**Finding the pressure that gives CaIrS2O (Cmcm) a desired mean nearest-neighbour distance**

We next determine the pressure that gives CaIrS2O (Cmcm) a mean nearest-neighbour distance of 2.240 Å, within 0.002 Å, through a series of r2SCAN calculations in VASP. Runs are available at 0, 2.5, 5, 7.5 and 10 GPa and at no other settings.

Beginning at 10 GPa, we find 2.231 Å. The value so far is too low. Since pressure usually brings the atoms closer together, the next run moved to 7.5 GPa, which gave 2.239 Å. This is within the tolerance of the target value, so the search ends here after two runs.